# Screening crystals of two elements by Young's modulus

Here the question is which of 11 crystals of two elements reaches a Young's modulus of 313.0 GPa, within 10.0 GPa. We answer it by calculating one candidate after another with PET-OMAD-S in UPET.

The table below collects the mean nearest-neighbour distance of every candidate, taken from earlier calculations.

| candidate | structure | mean nearest-neighbour distance (Å) |
|---|---|---|
| KH | rock salt | 2.80 |
| LaC2 | I4/mmm | 1.75 |
| ReMo | CsCl type | 2.69 |
| Cu3Pd | Cu3Au type | 2.58 |
| BaCd | CsCl type | 3.60 |
| AlRh | CsCl type | 2.57 |
| OsSe2 | Pa-3 | 2.46 |
| BeTe | zinc blende | 2.43 |
| MgAg | R-3m | 2.87 |
| OsS2 | Pa-3 | 2.28 |
| GeO2 | rutile | 1.88 |

Among crystals of two elements, a larger mean nearest-neighbour distance mostly goes with a lower Young's modulus, as earlier results show. The search uses this to pick candidates.

The first candidate is OsSe2, and its Young's modulus is 244.9 GPa.

The value lies below the target, and OsS2, with a smaller mean nearest-neighbour distance of 2.28 Å, comes next. The calculation yields 311.7 GPa.

This crystal is the one the search looks for, so the search ends.